## Tuning the lattice parameter b of Cu3Au4PdSn4 (C2/m) by adjusting the pressure

For Cu3Au4PdSn4 (C2/m), the aim is a lattice parameter b of 12.9914 Å within 0.0050 Å. The pressure is varied, and each setting is calculated with r2SCAN in the unnamed plane-wave code. We were able to run the calculations at 0, 1.5, 3 and 6 GPa, and at no other settings.

Starting at 3 GPa, we obtain 12.9662 Å. Because pressure usually shortens the lattice parameters, a result that is too low tells us which side of the range to try next. We therefore choose 1.5 GPa and obtain 12.9906 Å. The search is therefore complete after two runs.